The task is to find the share of Ge replaced by As at which Ge (Pm-3m) has a volume per atom of 20.209 Å³, within 0.008 Å³. I use MACE-MPA-0 calculations in MACE for it. I can run the calculations at 0, 50, 75 and 100 % and at no other settings.

At 100 %, the first run comes out at 20.233 Å³. The first run was made at an extreme of the available settings, and the value obtained was too high. Only the settings on one side therefore remain, and 75 % is taken next. It gives 20.191 Å³. Although 20.209 Å³ falls between the results for the neighbouring settings 75 % and 100 %, neither of them comes within the tolerance, so the search ends without a match. Of the two, 75 % comes closest with 20.191 Å³, and interpolating linearly between them puts the target near 86 %.